# Tuning the Young's modulus of In4SbP3 (P-43m) by share of P replaced by As

This entry seeks the share of P replaced by As at which In4SbP3 (P-43m) has a Young's modulus of 69 GPa. A deviation of 1 GPa is accepted. The runs use PET-MAD-S 1.6 in UPET. Only the settings 0, 33.3, 66.7 and 100 % are available for runs.

The search starts at 100 %. The value there is 59 GPa. The first setting tried was the outermost one available. The value it produced was too low. Only one direction is left open. The next run uses 33.3 % and returns 66 GPa. A straight line through the two latest points reaches the target at roughly 5 %. The setting 0 % comes closest. The run there gives 69 GPa. This value counts as a match for the target of 69 GPa. The search ends here.